Which of 12 crystals of three elements has a maximum zone-centre phonon frequency without LO shift of 311 cm⁻¹, within 20 cm⁻¹? The maximum zone-centre phonon frequency without LO shift is calculated for one candidate at a time with PET-OMat-S in UPET.

The candidates and their mean nearest-neighbour distances from earlier calculations are listed in the table.

```
candidate          mean nearest-neighbour distance (Å)
GdNiSi (P4/nmm)                                  2.570
Ti6GaSn (P-6m2)                                  2.885
TiIn6W (C2/m)                                    2.982
SiSnC (Cm)                                       2.095
Sc2AlN3 (Imm2)                                   1.987
Fe4Co3Pt (Cmmm)                                  2.475
HfTi5Sn4 (P4/m)                                  2.789
GaBN2 (R3m)                                      1.659
Fe3Co2Pt (Cmmm)                                  2.494
MnGaCo2 (Heusler)                                2.464
ZrAlC2 (P4/mmm)                                  2.232
Ti2AlRh (P4/mmm)                                 2.724
```

Earlier results for crystals of three elements show that a larger mean nearest-neighbour distance mostly goes with a lower maximum zone-centre phonon frequency without LO shift. This guides the choice among the candidates.

First comes HfTi5Sn4, with a maximum zone-centre phonon frequency without LO shift of 265 cm⁻¹. The value is too low. So the next pick is Ti2AlRh, whose mean nearest-neighbour distance is smaller, at 2.724 Å. It gives 306 cm⁻¹. Its value meets the target of 311 cm⁻¹. This is the crystal that was looked for.